## Screening crystals of three elements by band gap

Goal: a band gap of 1.355 eV, within 0.200 eV, among 14 crystals of three elements. Method: PBE+D3(BJ) in GPAW 26.7.0, applied to one candidate after another. Before these calculations, all structures had been relaxed with PBE. The table gives the known mean atomic mass of each candidate:

```
candidate          mean atomic mass (u)
Lu2CdS4 (spinel)                   84.4
Ba3La2Bi3 (P-4m2)                 164.6
Hg2AsBr (P3m1)                    139.0
GaIn2P3 (I-4m2)                    65.4
GaAgO2 (P6_3/mmc)                  52.4
ZnCdTe2 (P3m1)                    108.2
MgGeO2 (Pm)                        32.2
Mg2PBr (R3m)                       39.9
InCuSe2 (Pmn2_1)                   84.1
Al3GaO6 (R32)                      24.7
Al2B3Sb5 (C2)                      69.5
Zn2SeS (P3m1)                      60.4
KHg4As3 (P4/mmm)                  133.3
SiGeO4 (C222_1)                    27.5
```

Among crystals of three elements, a higher mean atomic mass mostly goes with a smaller band gap. Earlier results show this. It guides which candidate to try next.

First candidate: GaIn2P3, with a band gap of 0.640 eV.

The last result is too low. So the next candidate has a lower mean atomic mass: Mg2PBr, at 39.9 u. It gives 0.462 eV.

This goes against the rule of thumb: Mg2PBr lies further from the target. The mean atomic mass alone does not decide the outcome. We go on. We are below the target. We pick a crystal with a lower mean atomic mass. That is Al3GaO6, with 24.7 u, and it gives 4.517 eV.

Linear estimate from the last two results: mean atomic mass about 36.6 u. Closest remaining candidate MgGeO2 (32.2 u) gives 1.292 eV.

This is the crystal we were looking for. Its result matches the target, 1.355 eV.